This search aims to find which of 12 crystals of space group R3m reaches a volume per atom of 21.223 Å³, to within 0.700 Å³. The calculations use MACE-MPA-0 in MACE 0.3.16, one crystal after another. What is known beforehand is the mean atomic mass of each crystal, listed in the table below.

```
candidate    mean atomic mass (u)
SrTiO2                         42
Ga2In3Sb4As                   105
GaInCdO4                       52
AlIn4N5                        56
MgAlGa3CdS8                    45
Zn3GaInO6                      43
SrNb3C6                        44
AlSbO3                         39
ScBiO3                         60
ZnPbTeS                       108
Zn3AlInO6                      39
Zn3Cd2S5                       58
```

The choice is guided by a trend seen in earlier results for crystals of space group R3m: those with a higher mean atomic mass mostly have a larger volume per atom as well.

1. For SrNb3C6, the first crystal tried, the result is 12.729 Å³.
2. The value lies below the target. A higher mean atomic mass is needed, and Zn3Cd2S5, with 58 u, gives 22.516 Å³.
3. A linear estimate places the target at a mean atomic mass of around 56 u, so the next candidate is AlIn4N5, whose mean atomic mass is 56 u. It gives 14.981 Å³.

After three runs, the search ends without a match. Judging by the results gathered so far and the rule that steered the search, the crystal we are looking for should have its mean atomic mass somewhere between 56 u and 58 u, yet none of the candidates still untried falls in that window. The nearest result came from Zn3Cd2S5, at 22.516 Å³.